For Cu2AgSn (Amm2), the aim is a density of 9.342 g/cm³, within 0.010 g/cm³, and the biaxial strain in the (100) plane needed for it is sought through calculations with PBEsol in VASP 6.6.1. Runs could be performed at -1, 0, +1 and +2 % and at no other settings.

Starting at 0 %, the value obtained is 9.523 g/cm³. The value so far was too high. Since stretching a crystal usually lowers its density, the next run moved to +2 %, which gave 9.347 g/cm³. Since this is within the tolerance of the target value, the search was complete after two runs.